## Finding the biaxial strain in the (0001) plane that gives GaInAs2 (R3m) its desired strain normal to the plane

Calculations with PBE, performed in CP2K, are used to locate the biaxial strain in the (0001) plane at which GaInAs2 (R3m) has a strain normal to the plane of 1.0 %, within 0.1 %. Calculations are available only at the following settings: -2, -1, +1 and +2 %.

A first calculation at -1 % yields 0.5 %.

It is well established that a crystal that is stretched in a plane usually gets thinner across it. As the current result was too low, the setting -2 % was the sensible next choice, and it returned 1.0 %. The value is acceptably close to 1.0 %, and no further runs are required.